The question is at which biaxial strain in the (001) plane the density of LuCrO3 (Pnma) reaches 8.14 g/cm³, within 0.01 g/cm³. Calculations with PET-OMat-S in UPET 0.3.1 answer it. Runs can be carried out at 0, +1, +2 and +3 % and at no other settings.

The first run is at 0 %. It gives 8.34 g/cm³. At this point the value is too high. The relevant fact is that stretching a crystal usually lowers its density. This points to +1 % as the next setting. The run gives 8.24 g/cm³. A straight line through the last two runs reaches the target at about +2.0 %. The nearest available setting is +2 %. It gives 8.15 g/cm³. This value, 8.15 g/cm³ at +2 %, lies within the tolerance. The search ends here after three runs.

The table below gives each run in turn. The sequence matches the order of the work.

```
strain (%)  density (g/cm³)
0                      8.34
1                      8.24
2                      8.15
```